Which of 8 crystals that contain osmium has a shear modulus of 93 GPa, within 3 GPa? We calculated the shear modulus with PBE in CP2K, one candidate at a time. The mean nearest-neighbour distance of each candidate, known from earlier calculations, is listed in the following table.

```
candidate              mean nearest-neighbour distance (Å)
AlOs2Mo (Heusler)                                   2.6574
OsP2 (Pnnm)                                         2.2912
RuOsAs4 (P2/m)                                      2.4716
LaYMgOs (F-43m)                                     3.1558
OsSe2 (Pnnm)                                        2.4801
OsAs2 (Pnnm)                                        2.4716
OsO3 (ReO3 type)                                    1.8747
TiOsTe (half-Heusler)                               2.6806
```

Earlier results establish a tendency within crystals that contain osmium: those with a larger mean nearest-neighbour distance mostly have a lower shear modulus. The candidates were chosen with this in mind.

We began with OsP2, for which the shear modulus is 162 GPa. The value lies above the target. The next candidate, TiOsTe, has a larger mean nearest-neighbour distance of 2.6806 Å and gives 59 GPa. A straight line through the two most recent results meets the target at a mean nearest-neighbour distance near 2.5521 Å. The nearest remaining candidate, OsSe2 with 2.4801 Å, gives 93 GPa. Thus OsSe2, with a result of 93 GPa, fulfils the target of 93 GPa.